Which of 11 crystals of four elements has a volume per atom of 11.92 Å³, within 0.70 Å³? We calculate the volume per atom for one candidate at a time, using PBEsol in VASP 6.6.1. The table below gives the known mean atomic mass of every candidate.

```
candidate,structure,mean atomic mass (u)
Cs3Sn2PbI9,P-3m1,132
TaAl5CuMo,P4/mmm,59
SrZr2PbO6,Cmmm,57
LuScInN3,Imm2,63
ScAl2InN4,Aem2,34
Al4InSb4P,I-4,74
LuYNi2Sb2,P-4m2,104
Sn5Pb5Te4S6,Cm,117
K2TlAgF6,Fm-3m,50
HfSi4GeN8,F-43m,34
CaTi2ZnO6,P4/mmm,30
```

I used a trend from earlier results for crystals of four elements. In these, a higher mean atomic mass mostly comes with a larger volume per atom.

Our first candidate is TaAl5CuMo, with a calculated volume per atom of 14.91 Å³. The value is too high, so the next crystal needs a lower mean atomic mass. We try K2TlAgF6 (50 u) and get 17.96 Å³. For K2TlAgF6, the result went the wrong way. The rule of thumb does not hold here. The mean atomic mass alone does not decide the result. The search goes on. Since the result is too high, we look for a lower mean atomic mass. CaTi2ZnO6 has 30 u. Its result is 11.16 Å³. The value is too low, so the next crystal needs a higher mean atomic mass. We try ScAl2InN4 (34 u) and get 12.47 Å³. This is within the tolerance. So this crystal is the one, found after four runs.